We want to know the biaxial strain in the (0001) plane at which LiTaO3 (R-3c) has a band gap of 3.294 eV, to within 0.010 eV. The runs below were done with PBEsol in Quantum ESPRESSO. Results can be looked up for the settings 0, +1.5, +3 and +4.5 %, but not for any intermediate setting.

The first run, at +3 %, gives 3.163 eV. The result is below the target. A single run does not tell us the direction, so a second one follows at 0 %, giving 3.293 eV. That is close enough to the target of 3.294 eV, and the search ends after two runs.